## Search among crystals of four elements for a set refractive index at 193 nm

The search covers 12 crystals of four elements, and ends when a candidate with a refractive index at 193 nm of 2.118, within 0.060, is found. Each PBEsol calculation is done in GPAW.

For reference, the table below lists the band gap of every candidate from previous calculations.

```
candidate,band gap (eV)
LaLu2YO6 (Pmn2_1),4.41
Cu2HgGeTe4 (I-42m),0.00
Cu2HgGeS4 (I-42m),0.00
Ca6SiSnO2 (P4/mmm),0.00
Y2TaNbO8 (P2),3.54
Ag4TeSe2S3 (C2/m),0.00
ZnBePb2As4 (I-42m),0.00
Cu2HgSnTe4 (I-4),0.00
CdCu2SiTe4 (Ama2),0.22
Cu2ZnSnSe4 (I-42m),0.00
ZnIn2SnSb4 (I-42m),0.00
Cu2HgSnSe4 (I-4),0.00
```

Candidates are picked using a trend seen in earlier results for crystals of four elements, where a larger band gap mostly goes with a higher refractive index at 193 nm. The first candidate is ZnBePb2As4, with a refractive index at 193 nm of 0.982. The value is below the target. The next candidate has a larger band gap: Y2TaNbO8, at 3.54 eV, which gives 2.425. The result exceeds the target, so a crystal with a smaller band gap is needed. CdCu2SiTe4, with 0.22 eV, gives 1.405. The search ended without a match. Going by the results so far and the rule that guided the search, the wanted crystal should have a band gap between 0.22 eV and 3.54 eV, but none of the untried candidates falls within that range. The closest result was that of Y2TaNbO8, at 2.425.